**Reaching a chosen lattice parameter b in AlCuRuW (Pmmm) by adjusting pressure**

For AlCuRuW (Pmmm), we search for the pressure that yields a lattice parameter b of 4.3333 Å, allowing a deviation of 0.0020 Å. Each trial is a calculation with PBE in VASP. In answering it, we can draw only on calculations at 0, 2.5, 5 and 7.5 GPa, the settings at which runs are possible.

At 0 GPa, the initial run gives a value of 4.3506 Å. The result up to this point is too high. It is known that pressure usually shortens the lattice parameters, so the setting has to be shifted accordingly, and with 2.5 GPa the calculation gives 4.3344 Å. With this result inside the tolerance, the search stops, having taken two runs in total.